**Finding the biaxial strain in the (001) plane that gives SiC3 (P-4m2) a chosen density**

Using SIESTA with PBEsol, we search for the biaxial strain in the (001) plane giving SiC3 (P-4m2) a density of 3.205 g/cm³, within 0.010 g/cm³. Only the settings -2, -1, 0, +1 and +2 % are available for runs.

First, at 0 %: 3.309 g/cm³.

Next comes +2 %, chosen because stretching a crystal usually lowers its density and the value so far is too high. This run gives 3.208 g/cm³. The target of 3.205 g/cm³ is thus met within the tolerance after two runs.